At which thickness of a film with (100) faces does the mean nearest-neighbour distance of FeNi (C2/m) come to 2.482 Å, within 0.002 Å? Calculations with MACE-MPA-0, run in MACE 0.3.16, are used to answer this. No settings other than 4.1, 8.1, 12.2 and 16.2 Å are available for runs.

A first run at 4.1 Å gives 2.434 Å. The result from the first run, made at one end of the settings, is too low. The search is thus confined to one side, and 12.2 Å follows. The value obtained is 2.482 Å. At 12.2 Å, 2.482 Å is obtained, which meets the target of 2.482 Å. This took two runs in all.